**Adjusting the pressure to bring TaVS5 (Pmm2) to a target lattice parameter a**

Aim: find the pressure at which TaVS5 (Pmm2) has a lattice parameter a of 4.49 Å (tolerance 0.01 Å). Method: LDA, run in VASP. Only 0, 3, 6 and 9 GPa can be run, and nothing else is available.

Began at 0 GPa and got 4.59 Å. The result is too high, and pressure usually shortens the lattice parameters. Moved to 3 GPa accordingly, which gives 4.53 Å. A straight line through the last two runs reaches the target at about 5.0 GPa. Nearest available setting is 6 GPa, which gives 4.49 Å. That meets the target of 4.49 Å within tolerance. No further runs needed.

The table below gives every run, in the order carried out.

| pressure (GPa) | a (Å) |
|---|---|
| 0 | 4.59 |
| 3 | 4.53 |
| 6 | 4.49 |